## Searching crystals of space group P4/nmm for a target density

The goal is a density of 6.72 g/cm³, within 0.20 g/cm³, found among 11 crystals of space group P4/nmm. The density of each candidate is calculated in turn with PBEsol in VASP.

The mean atomic mass of every candidate is already known and listed below.

| candidate | mean atomic mass (u) |
|---|---|
| SrMnSi | 57 |
| NbAgSi2 | 64 |
| ZrAgGe2 | 86 |
| MgMnGe | 51 |
| HfSiS | 80 |
| TaSiAs | 95 |
| ZrCuSiAs | 64 |
| Sb2POF | 62 |
| TiSi | 38 |
| SrNi2As2 | 71 |
| MnFe | 55 |

We can use a trend seen before in crystals of space group P4/nmm: a higher mean atomic mass mostly comes with a higher density. It points to the next candidate.

For MgMnGe, the first candidate, the calculation gives 5.34 g/cm³.

The value falls short, so we pick ZrCuSiAs, with a higher mean atomic mass of 64 u. Its result is 6.79 g/cm³.

This is the crystal we were looking for, so the search stops here.